### Tuning LiCoO2 (R-3m) to a wanted band gap by varying the pressure

To find the pressure that brings the band gap of LiCoO2 (R-3m) to 1.126 eV (within 0.007 eV), I ran a series of PBE calculations with GPAW 26.7.0. The settings available are 0, 5, 10 and 15 GPa. No other values can be run.

Starting at 5 GPa, the run gives 1.068 eV. Too low, but a single run doesn't show the trend. A second run at 0 GPa gives 1.019 eV. Drawing a straight line through the last two points puts the target near 10.9 GPa. The closest setting I can use is 10 GPa, and it gives 1.109 eV. The direction was right, but the change was too small. Going further, to 15 GPa, gives 1.145 eV. Neither 10 GPa nor 15 GPa is within the tolerance, although the target of 1.126 eV sits between their results and no setting lies between them. The closest result belongs to 10 GPa: 1.109 eV. A linear estimate places the target at about 12.4 GPa.